For MnI2 (CdI2 type), the pressure is varied until the maximum atomic spin moment reaches 4.647 μB within 0.004 μB. Each run is an LDA calculation in CP2K 2026.2. No values are stored for settings other than 0, 2, 4, 6 and 8 GPa.

First, at 0 GPa: 4.711 μB. A first run at the edge of the range gave a value that was too high. Because settings remain on one side only, 4 GPa is tried next. It gives 4.667 μB. By a linear estimate from the last two runs, the target lies at about 5.8 GPa. Running at 6 GPa, the nearest available setting, gives 4.647 μB. With the target of 4.647 μB met within the tolerance, the search ends.